The aim here is to find the pressure at which the lattice parameter c of Ti2FeRuO6 (R3) reaches 14.482 Å, within 0.002 Å. Calculations with PBEsol in the unnamed code provide the answer. Because runs can only be performed at 0, 1.5, 3 and 4.5 GPa, the question comes down to choosing among these settings.

To begin with, a run at 4.5 GPa gives 14.467 Å. So far the result is too low. Physics offers a guide here: pressure usually shortens the lattice parameters. Following that hint, the next run uses 1.5 GPa and yields 14.486 Å. With the target caught between 1.5 GPa and 4.5 GPa, a run at 3 GPa is the natural next step. It yields 14.476 Å. In the end no setting hits the mark. The neighbouring settings 1.5 GPa and 3 GPa give results that bracket the target of 14.482 Å, yet neither falls within the tolerance. The closer of the two is 1.5 GPa, at 14.486 Å, and a straight line between the two results would reach the target at roughly 2.1 GPa.